We look for the crystal among 12 films with (100) faces whose minimum direct gap is 4.06 eV, within 0.10 eV, and calculate the minimum direct gap of one candidate at a time with r2SCAN in VASP. Previous calculations fix the mean nearest-neighbour distance of every candidate. The table below gathers these results.

```
candidate        crystal structure    film  mean nearest-neighbour distance (Å)
HfO2(100)                 P4_2/nmc   5.3 Å                                 2.06
Al2InSbAs2(100)               Imm2   6.3 Å                                 2.52
AlGa2N3(100)                Cmc2_1   9.5 Å                                 1.88
HfSiSe(100)                 P4/nmm   7.2 Å                                 2.60
GeO2(100)                   rutile   4.4 Å                                 1.82
HfSiO4(100)                P-42_1m   6.7 Å                                 1.69
TiO2(100)                   rutile   9.2 Å                                 1.85
Ga2InSbAs2(100)               Imm2   4.2 Å                                 2.48
NaBF4(100)                    Cmcm   6.8 Å                                 1.55
ZrHfS4(100)                  I-4m2   5.1 Å                                 2.41
NaNO2(100)                    Imm2   5.3 Å                                 1.54
YSc4N5(100)                   I4/m  10.8 Å                                 2.16
```

The search draws on a trend among films with (100) faces: in earlier results, those with a larger mean nearest-neighbour distance mostly show a smaller minimum direct gap. The first candidate is Ga2InSbAs2(100), and its minimum direct gap is 1.65 eV. To raise the result, the next candidate is HfO2(100), whose mean nearest-neighbour distance of 2.06 Å is smaller. It gives 3.10 eV. The linear estimate from the two latest results points to a mean nearest-neighbour distance near 1.78 Å. The closest remaining candidate is GeO2(100), at 1.82 Å, which yields 3.40 eV. Too low, so we pick a crystal with a smaller mean nearest-neighbour distance. The choice is NaBF4(100), at 1.55 Å, which gives 9.03 eV. That is too high, so the next candidate has a larger mean nearest-neighbour distance: HfSiO4(100), at 1.69 Å. It gives 4.04 eV. With this result, the search has found the crystal it looks for.